The share of Al replaced by Ga is sought at which Al3InO6 (R3) has a bulk modulus of 187 GPa (tolerance 1 GPa). Runs are done with SevenNet-l3i5 in SevenNet. No settings other than 0, 33.3, 66.7 and 100 % can be run.

A first run at 33.3 % gives a value of 193 GPa. This is too high, and the direction is not yet known. A second run at 0 % gives 201 GPa.

The last two runs, joined by a straight line, point to roughly 58 %. Run at 66.7 %: 187 GPa. The search ends here, since the result is close enough to the target. Total: three runs.